## Finding a target minimum direct gap in crystals that contain strontium

Goal: among 12 crystals that contain strontium, find one whose minimum direct gap is 4.66 eV within 0.05 eV. Calculations use HSE06@PBE in GPAW 26.7.0, one crystal at a time. The structures were relaxed beforehand with LDA. The mean atomic mass of each candidate is already known:

```
candidate    structure  mean atomic mass (u)
Sr3Te2O9          R-3c                  47.3
Sr2ZrSnS2O4       I4/m                  51.3
Sr2ZrPbO6       P4/mmm                  57.0
SrO           P6_3/mmc                  51.8
Sr2MgWO6          I4/m                  47.9
SrCaPt3O8          R3m                  64.7
SrCaO2            R-3m                  39.9
Sr3Mo2O9          R-3c                  42.8
SrCaZr2O6       P4/mmm                  40.6
Sr3CaO8            R-3                  35.9
BaSrZr2O6        Fm-3m                  50.3
Sr2ZrSnO6       P4/mmm                  48.1
```

Earlier results show a trend for crystals that contain strontium. A higher mean atomic mass usually comes with a smaller minimum direct gap. We choose candidates with this in mind.

1. First candidate: SrCaPt3O8, with 2.74 eV.
2. This is too low, so we pick a crystal with a lower mean atomic mass: Sr3Te2O9, at 47.3 u. It gives 4.15 eV.
3. A straight line through the last two results puts the target at a mean atomic mass of about 41.0 u. Of the remaining crystals, SrCaZr2O6 comes nearest (40.6 u). It gives 5.36 eV.
4. From the last two results, a straight line gives about 44.5 u for the mean atomic mass. We take Sr3Mo2O9 (42.8 u) and get 4.68 eV.

This crystal is the one we were looking for.